## Screening crystals of three elements for a target degree of spin polarisation near the Fermi level

This section searches 9 crystals of three elements for one with a degree of spin polarisation near the Fermi level of 77.82 %, within 4.00 %, calculating one candidate at a time with PBE+D3(BJ) in the unnamed plane-wave code.

The following table lists the known mean atomic mass of every candidate.

| candidate | structure | mean atomic mass (u) |
|---|---|---|
| VBiSe4 | P-6m2 | 96 |
| V2Se3S | P3m1 | 62 |
| ScVF6 | P-31m | 26 |
| HfVS4 | C2/m | 60 |
| Cr2MoS6 | C2/m | 44 |
| VSnS4 | P2/m | 50 |
| Ti2Br3Cl3 | R3 | 55 |
| NbReS4 | P-6m2 | 68 |
| TiTeS | P-6m2 | 69 |

Since earlier results for crystals of three elements show a lower degree of spin polarisation near the Fermi level mostly where the mean atomic mass is higher, the candidates are chosen with this in mind.

For Ti2Br3Cl3, the first candidate, the result is 99.99 %.

Too high. Moving to a higher mean atomic mass, the next choice is NbReS4 (68 u), which yields 10.48 %.

Next is HfVS4, with a mean atomic mass of 60 u, closest among the remaining candidates to the estimate of 58 u from a straight line through the last two results. It gives 83.77 %.

According to a straight line through the last two results, the target corresponds to a mean atomic mass near 61 u. V2Se3S, whose mean atomic mass of 62 u is closest among those left, yields 34.95 %.

For a target of 77.82 %, the expected mean atomic mass range is 60 u to 62 u, given the results so far and the rule that steered the search. Among the candidates not yet tried, none lies in it. The closest computed value is 83.77 %, belonging to HfVS4.